Suppose a density of 7.826 g/cm³ is required, within 0.400 g/cm³. Which of 13 crystals of two elements provides it? We calculate candidates one at a time, using MACE with MACE-MPA-0. For every candidate, the mean atomic mass is known in advance:

```
candidate   structure  mean atomic mass (u)
Sn7C               Cm                 105.4
Au2O3            Fdd2                  88.4
Si5C             P3m1                  25.4
Ti5Te4           I4/m                  83.3
TaC           WC type                  96.5
AlPt             R-3m                 111.0
CdTe              R3m                 120.0
AlCu        CsCl type                  45.3
Ti5Al           P-62m                  44.4
CuRh             R-3m                  83.2
Ni4Pt            R-3m                  86.0
NiPt3      Cu3Au type                 161.0
InAg5           P-62m                 109.0
```

Among crystals of two elements, earlier results show that the density is mostly higher where the mean atomic mass is higher. This rule guides the search.

Starting with AlPt, the calculation gives a density of 12.269 g/cm³.

To bring the result down, the search picks a crystal with a lower mean atomic mass: CuRh (83.2 u). It gives 10.365 g/cm³.

From a linear estimate, the target corresponds to a mean atomic mass near 46.1 u. The closest remaining crystal is AlCu, at 45.3 u, and its result is 5.683 g/cm³.

After three runs, the search stops. Given the results and the guiding rule, the wanted crystal should have a mean atomic mass between 45.3 u and 83.2 u, yet no candidate still untried lies in that range. Of all the crystals computed, AlCu came closest, with 5.683 g/cm³.